At what thickness of a film with (110) faces does the band gap of SiS2 (I-42d) reach 2.12 eV, to within 0.01 eV? We answer this with calculations using PBEsol in GPAW. Before these calculations, the structures were relaxed with a different method, LDA. The choice is restricted to 5.7, 9.5, 13.3 and 17.1 Å, since these are the only settings at which a run can be made.

We begin at 13.3 Å and obtain 2.38 eV. This is too high, and a single run does not tell us which way to go. A second run at 5.7 Å gives 2.12 eV. That is close enough to the target of 2.12 eV, so we stop.